## Finding the pressure at which ZrCo6SiGe5 (P6mm) has a given mean nearest-neighbour distance

Find the pressure for which the mean nearest-neighbour distance of ZrCo6SiGe5 (P6mm) equals 2.389 Å, within 0.002 Å. The calculations use PBEsol and run in GPAW. Calculations are available only at 0, 2.5, 5 and 10 GPa.

The first run is at 0 GPa. It gives 2.419 Å. We have a value that is too high. It is known that pressure usually brings the atoms closer together. This points to 5 GPa as the next setting. That run gives 2.403 Å. Draw a straight line through the last two results. It meets the target near 9.4 GPa. We run at 10 GPa, the closest setting. The result is 2.388 Å. The result lies within the tolerance. We are done after three runs.